# Which biaxial strain in the (001) plane gives NaAlSi2O6 (C2/c) the mean nearest-neighbour distance we want

So for NaAlSi2O6 (C2/c), we're looking for the biaxial strain in the (001) plane where the mean nearest-neighbour distance comes out at 1.713 Å, within 0.001 Å. The runs are r2SCAN, done in VASP. The choices are -1.5, -0.75, 0, +0.75 and +1.5 %. Those are the only settings we can run.

At −0.75 %, the result is 1.708 Å. That's our starting point.

So far the value is too low. We know that stretching a crystal usually moves its atoms apart. So the next setting is +0.75 %. It gives 1.717 Å.

Put a straight line through those two points. The target sits at roughly +0.08 %. We run 0 %, the nearest setting, and get 1.713 Å.

That is inside the tolerance. We end the search after three runs.